Screening crystals of space group R3m for a chosen elastic constant C33

In this example we search 14 crystals of space group R3m for an elastic constant C33 of 89.2 GPa, allowing 10.0 GPa, and we calculate the elastic constant C33 of one candidate at a time with PET-MAD-S 1.6 in UPET.

The following table summarises the volume per atom for all candidates, as obtained in earlier calculations.

<table>
<tr><th>candidate</th><th>volume per atom (Å³)</th></tr>
<tr><td>Al5SbAsP3</td><td>22.6</td></tr>
<tr><td>Al2GaInSb4</td><td>30.7</td></tr>
<tr><td>TiWCN</td><td>10.1</td></tr>
<tr><td>AlGa3In4Sb4As4</td><td>28.7</td></tr>
<tr><td>TiMoSiC</td><td>12.9</td></tr>
<tr><td>Ge2SnN4</td><td>11.0</td></tr>
<tr><td>Al2TeC</td><td>19.2</td></tr>
<tr><td>Al3B2As2P3</td><td>17.8</td></tr>
<tr><td>LiCuBrF</td><td>17.7</td></tr>
<tr><td>InCuSe2</td><td>24.4</td></tr>
<tr><td>InBAsN</td><td>14.8</td></tr>
<tr><td>CsRbSI3Br3</td><td>37.5</td></tr>
<tr><td>HfTiC</td><td>14.7</td></tr>
<tr><td>Si4PbC5</td><td>11.9</td></tr>
</table>

Among crystals of space group R3m, a larger volume per atom has mostly gone together with a lower elastic constant C33 in earlier results. We use this trend to decide which candidate to try next.

We start with TiWCN, whose elastic constant C33 comes out as 435.8 GPa.

As the last result is too high, we pick Al2GaInSb4, whose volume per atom of 30.7 Å³ is larger, and find 93.8 GPa.

That falls within the tolerance, so the search ends here with this crystal after two runs.